Finding the strain along [0001] under uniaxial stress at which RbLaS2 (R-3m) reaches a given volume per atom

In this exercise we look for the strain along [0001] under uniaxial stress at which RbLaS2 (R-3m) has a volume per atom of 29.90 Å³, within 0.03 Å³. The calculations are done with PBE+D3(BJ) in CP2K. The setting cannot be varied freely here, because results can be obtained at -1.6, -0.8, 0, +0.8 and +1.6 % and at no other values.

Our first run is made at 0 %, and it gives 30.13 Å³. At this stage the value is too high. It is known that stretching a crystal usually gives it more volume, and so the setting −1.6 % should bring the value closer to the target. The run gives 29.88 Å³. That is close enough to 29.90 Å³ to meet the tolerance, and the search is therefore finished. Interpolation between the calculated points puts the setting for exactly 29.90 Å³ at roughly −1.472 %.